This search looked for a crystal among 9 crystals that contain cadmium with a Young's modulus of 44.24 GPa, within 1.00 GPa. The Young's modulus was computed one candidate at a time, with PET-OMat-S in UPET.

For each candidate, the volume per atom was known from earlier calculations. The values were as follows.

\begin{tabular}{lrr}
\hline
candidate & structure & volume per atom (Å³) \\
\hline
CdHg4S5 & P3m1 & 26.845 \\
CdCuS2 & P-4m2 & 21.566 \\
CdCo3O4 & P3m1 & 13.422 \\
CsCdBr3 & cubic perovskite & 35.529 \\
Cd2TeSe & P-4m2 & 33.051 \\
CdCu2PbTeS3 & Cm & 24.671 \\
Zn2Cd3TeS4 & I-4m2 & 25.367 \\
Zn3Cd3P4 & P-43m & 21.521 \\
Cd3CoAgAu3 & P4mm & 18.114 \\
\hline
\end{tabular}

Earlier results showed a trend for crystals that contain cadmium: those with a larger volume per atom mostly had a lower Young's modulus. This guided which candidate was tried.

The first candidate was CdCu2PbTeS3, with a calculated Young's modulus of 47.31 GPa. Because the result was too high, the search turned to a larger volume per atom. Zn2Cd3TeS4, with a volume per atom of 25.367 Å³, gave 51.79 GPa. Contrary to the rule of thumb, the result for Zn2Cd3TeS4 was further from the target. So the volume per atom was not all that counted, and I carried on with the search. To bring the value down, a candidate with a larger volume per atom was needed. The choice was CdHg4S5, at 26.845 Å³, and its result was 43.65 GPa. This identified the crystal that had been sought, so no more candidates were checked.